For Cd5HgTe3S3 (Pm), we search for the share of Te replaced by Se that yields a density of 5.54 g/cm³, allowing a deviation of 0.01 g/cm³. Each trial is a calculation with PBE in Quantum ESPRESSO 7.5. The settings available for the runs are limited to 0, 33.3, 66.7 and 100 %.

Starting at 33.3 %, we obtain 5.50 g/cm³. The value so far lies below the target. Since one run cannot show the direction to go, we try 100 % next and obtain 5.40 g/cm³.

From the last two points, a straight line hits the target at about 7 %. Running at 0 %, as close as the settings allow, yields 5.54 g/cm³. Since this is within the tolerance, no further runs are needed, and the search ends after three runs.